### Finding a crystal with the wanted density among crystals of space group Pmmm

Out of 11 crystals of space group Pmmm, I wanted one whose density came to 5.867 g/cm³ within 0.400 g/cm³. I ran PET-OMat-S calculations in UPET, one candidate after another. I already had the mean atomic mass for all candidates:

```
candidate    mean atomic mass (u)
TiVSi2                      38.74
Al4NiCu2Ag                  50.20
Fe2Ni2Pt3Ir                125.82
Ta2AlAg                    124.19
ZnFeNi2                     59.65
FeNi5                       58.22
NbVSi2                      50.00
Ga2Fe3Ag3                   78.82
Ge4TeSe2S                   76.02
CoNiPdRu                    81.28
InAu2Pd                    153.79
```

Earlier results for crystals of space group Pmmm showed that those with a higher mean atomic mass mostly had a higher density, so I used that to guide the choice.

The first candidate was ZnFeNi2, and its density came out as 8.483 g/cm³. That was too high, so I took a crystal with a lower mean atomic mass next: TiVSi2, with a mean atomic mass of 38.74 u. It gave 4.660 g/cm³. From a linear estimate based on the last two results, the target corresponded to a mean atomic mass of roughly 45.34 u. The closest remaining candidate was NbVSi2, at 50.00 u, which gave 5.699 g/cm³. With this crystal inside the tolerance, the search was complete after three runs.